We want the strain along a shortest lattice vector under uniaxial stress at which WMoO6 (single layer) has a minimum direct gap of 1.984 eV, to within 0.020 eV. The runs below use PBE in VASP 6.6.1. Keep in mind that the calculations are available at -2.4, -1.2, 0, +1.2 and +2.4 % and at no other settings.

Run 1 is at -1.2 % and yields 2.368 eV. Since the value is too high and one run says nothing about direction, we add a run at -2.4 %, which yields 2.467 eV. Drawing a straight line through the last two results, the target falls at about +3.5 %. The nearest setting we can use is +2.4 %. It gives 1.990 eV. This is acceptably close to the target of 1.984 eV, so the search is complete.

For reference, every run is collected in the following table in the order it was carried out.

```
strain (%)  minimum direct gap (eV)
-1.2                          2.368
-2.4                          2.467
2.4                           1.990
```